For Ti4H5 (P-42m), the biaxial strain in the (001) plane is sought at which the volume per atom equals 9.20 Å³ to within 0.02 Å³. The calculations employ PBE and were run in Quantum ESPRESSO. Only the settings -3, -1.5, 0, +1.5 and +3 % are open to calculation in the present work.

The initial run was made at 0 % and produced 9.10 Å³.

It is established that stretching a crystal usually gives it more volume. Given that the value so far is too low, the next setting to examine is +1.5 %, and its result is 9.20 Å³.

The tolerance is met, and the search is accordingly closed.